Using MACE 0.3.16 and MACE-MPA-0, the Young's modulus of 13 crystals that contain arsenic is calculated one candidate at a time until a value of 291.7 GPa within 8.0 GPa is found.

Listed below is the mean nearest-neighbour distance of every candidate, as known from earlier calculations.

```
candidate,structure,mean nearest-neighbour distance (Å)
ThCo2As2,P4/nmm,2.52
B4AsP3,P-43m,1.98
Li6SbAs,Amm2,2.60
EuGaRu2As,I4mm,2.61
Mg4ZnCdAs4,Pm,2.65
AlGa4BAs6,Cm,2.36
Ga2AsP,P-4m2,2.42
In2AsP,R-3m,2.79
Al5InAs2P4,Cm,2.41
EuZn2AsP,P3m1,2.61
AlGa4SbAs4,Cm,2.50
K2TaAsO6,Fm-3m,2.07
Ga2InAsN2,P3m1,2.11
```

Among crystals that contain arsenic, a larger mean nearest-neighbour distance has mostly gone with a lower Young's modulus in earlier results. The choice of candidate is guided by this. Calculation of the first candidate, In2AsP, yields 79.6 GPa. With the result too low, K2TaAsO6 is calculated next, as its mean nearest-neighbour distance of 2.07 Å is smaller. The value obtained is 293.4 GPa. The result for K2TaAsO6, 293.4 GPa, meets the target.